### Which biaxial strain in the (110) plane brings Li2La2Ti3O10 (I4/mmm) to the desired strain normal to the plane

For Li2La2Ti3O10 (I4/mmm), the aim was to find the biaxial strain in the (110) plane at which the strain normal to the plane reaches 1.3 %, to within 0.1 %. The calculations were made with PET-OMat-S in UPET. Runs are possible only at the following settings: -2, -1, +1 and +2 %.

The starting point was +1 %, where the result was -0.6 %. It is known that a crystal that is stretched in a plane usually gets thinner across it. As the value was too low, the next run used -1 %, and the result was 0.7 %. The last two runs, joined by a straight line, suggest about -1.9 %. At -2 %, the nearest setting available, the result was 1.3 %. As this is within the tolerance, no further runs were needed. The search took three runs in total.

All runs referred to so far appear in the table below, in the sequence in which they were performed.

| strain (%) | normal strain (%) |
|---|---|
| 1 | -0.6 |
| -1 | 0.7 |
| -2 | 1.3 |